Target: an ionisation energy of 8.27 eV ± 0.20 eV, sought among 13 films with (001) faces. Each candidate is a separate PBE0@PBE calculation in GPAW 26.7.0. Geometry relaxation was done separately with r2SCAN, and the resulting structures were used as they stood.

Earlier calculations give the following values of band gap for the candidates:

| candidate | crystal structure | film | band gap (eV) |
|---|---|---|---|
| LiH(001) | rock salt | 22.1 Å | 3.892 |
| SiGeO4(001) | P-42_1m | 5.6 Å | 5.696 |
| MgGeO2(001) | Pnma | 10.1 Å | 3.291 |
| KSbS2(001) | C2/c | 8.8 Å | 2.815 |
| LaLuO3(001) | P2_1/m | 13.3 Å | 4.920 |
| CsClO4(001) | F-43m | 12.1 Å | 8.071 |
| Hf2N2O(001) | C2/c | 4.8 Å | 2.184 |
| HfO2(001) | rutile | 8.0 Å | 5.520 |
| MgO(001) | rock salt | 10.5 Å | 5.906 |
| C(001) | Ia-3 | 8.9 Å, H-capped | 3.931 |
| SiO2(001) | P4_12_12 | 5.3 Å | 6.122 |
| NaIO4(001) | I4_1/a | 8.8 Å | 5.202 |
| AgReO4(001) | I4_1/a | 8.7 Å | 4.496 |

Earlier results for films with (001) faces show that those with a larger band gap mostly have a higher ionisation energy, and this guided the choice of candidates.

NaIO4(001) is calculated first and gives 9.97 eV. To bring the value down, a candidate with a smaller band gap is needed. LiH(001), whose band gap is 3.892 eV, gives 5.07 eV. Taking the last two results as points on a straight line places the target at a band gap near 4.748 eV. With 4.920 eV, LaLuO3(001) is the nearest remaining candidate. It gives 5.67 eV. The search ended without a match. On the results gathered and the rule that guided the search, the wanted crystal should have a band gap between 4.920 eV and 5.202 eV, but none of the untried candidates falls in that range. The closest result was that of NaIO4(001), at 9.97 eV.